Calculations with PBE in VASP were used to establish the biaxial strain in the (0001) plane at which Fe2Ni (CdI2 type) attained a volume per atom of 11.681 Å³, with a tolerance of 0.030 Å³. The grid of settings comprised -2, -1, 0, +1 and +2 % only.

The first run, at 0 %, gave 11.513 Å³. The run so far had given a value that was too low. The next setting, +2 %, was taken on the side indicated because stretching a crystal usually gives it more volume. It yielded 11.832 Å³. From the last two points, a linear estimate put the target at roughly +1.1 %. The closest setting, +1 %, was used next and gave 11.676 Å³. The value was within the tolerance, and the search was complete after three runs.